Among 11 crystals that contain bismuth, the target is a maximum zone-centre phonon frequency without LO shift of 319 cm⁻¹ to within 20 cm⁻¹. Calculations use MACE-MPA-0+D3(BJ) in MACE 0.3.16 and treat one candidate at a time.

The following table gives the known mean atomic mass of every candidate.

```
candidate    structure  mean atomic mass (u)
Bi2TeS2         I4_1md                121.94
MnBi2Te2Se2       R-3m                126.58
CaMg2BiP          P3m1                 65.73
MnBi2Te2Se2        R3m                126.58
BiS2              C2/m                 91.03
Bi2Sb2Te5S        C2/m                133.15
Ba2Ca2BiAsS       I4mm                 95.83
AlIn3Bi4          P3m1                150.92
Sr2BiAsO6         I4/m                 55.51
Ga2InBiO6           R3                 55.92
CuBiAsCl           R3m                 95.72
```

Within crystals that contain bismuth, earlier results link a higher mean atomic mass to a lower maximum zone-centre phonon frequency without LO shift in most cases. Candidates are chosen with this in mind.

First, MnBi2Te2Se2 (R-3m) is calculated. Its maximum zone-centre phonon frequency without LO shift is 177 cm⁻¹. Below target, so the search moves to Ba2Ca2BiAsS, with a lower mean atomic mass (95.83 u), and obtains 370 cm⁻¹. That is too high, so a crystal with a higher mean atomic mass comes next: Bi2TeS2, with a mean atomic mass of 121.94 u. It gives 307 cm⁻¹. This crystal fits the requirement within the tolerance, which completes the search after three runs.